# Which share of Zn replaced by Cd gives LiZnAs (half-Heusler) the wanted transverse speed of sound

Search for LiZnAs (half-Heusler): at what share of Zn replaced by Cd is the transverse speed of sound equal to 2.708 km/s, within 0.030 km/s? Each run is a PBEsol calculation in VASP 6.6.1. Runs are available only at 0, 25, 50, 75 and 100 %.

The first run is at 0 %. It gives 3.023 km/s.

First run: extreme setting, value too high. Remaining settings lie on one side. Run at 50 % gives 2.707 km/s.

This is within the tolerance. The search ends.

For exactly 2.708 km/s, interpolation between runs gives about 49.8 %.